For GaB2PN2 (P3m1), I searched for the pressure that gives a minimum direct gap of 1.450 eV, within 0.010 eV. The runs used LDA in ABINIT. I can only run it at 0, 5, 10 and 15 GPa.

Starting at 0 GPa, I got 1.351 eV. My first run sat at the very end of the available settings. Its value came out too low. So the search can only move in one direction. I ran 10 GPa next. The result is 1.535 eV. From the last two runs, a linear estimate gives about 5.4 GPa. The closest available choice is 5 GPa. The result there is 1.449 eV. That is close enough to the target of 1.450 eV, and I stopped there.